The maximum zone-centre phonon frequency without LO shift of NaH (rock salt) is to be brought to 575 cm⁻¹, within 4 cm⁻¹, by choosing the biaxial strain in the (001) plane. PBEsol calculations in VASP are used. Runs can be made at -2.25, -1.5, -0.75 and 0 % only.

The first run, at 0 %, gives 527 cm⁻¹.

A result that is too low at an extreme setting leaves settings on one side only. The search therefore continued with −1.5 %. This run gave 573 cm⁻¹. The value is within the tolerance of the target, so the search stopped.